Finding a crystal with a target minimum direct gap among crystals of space group P3m1

We want to find, among 14 crystals of space group P3m1, one with a minimum direct gap of 0.230 eV (within 0.050 eV). Each candidate is calculated in turn using PBE in VASP. All structures used here come from an earlier relaxation with LDA. For each candidate, the known mean atomic mass is given in the following table.

<table>
<tr><th>candidate</th><th>mean atomic mass (u)</th></tr>
<tr><td>MgZn3Cd2O6</td><td>45.10</td></tr>
<tr><td>Ge2SnTe2Se</td><td>99.69</td></tr>
<tr><td>Al2InSb3</td><td>89.01</td></tr>
<tr><td>SiGe7</td><td>67.06</td></tr>
<tr><td>Al2AsP</td><td>39.96</td></tr>
<tr><td>In2AsP</td><td>83.88</td></tr>
<tr><td>YScAlN3</td><td>33.81</td></tr>
<tr><td>Ga2AsP</td><td>61.34</td></tr>
<tr><td>ZrSi7C8</td><td>23.99</td></tr>
<tr><td>Pb3TeSeS</td><td>143.37</td></tr>
<tr><td>AlGaSbAs</td><td>73.35</td></tr>
<tr><td>HfSi7C8</td><td>29.45</td></tr>
<tr><td>Al4InBN6</td><td>26.47</td></tr>
<tr><td>Al4GaInN6</td><td>31.38</td></tr>
</table>

Earlier results for crystals of space group P3m1 suggest that a higher mean atomic mass usually goes with a smaller minimum direct gap, and we use that to guide the choice.

Starting with AlGaSbAs, the calculated minimum direct gap is 0.412 eV.

Since the result is too high, I moved to a crystal with a higher mean atomic mass, namely In2AsP (83.88 u), which gives 0.215 eV.

This crystal matches the target within tolerance, which ends the search.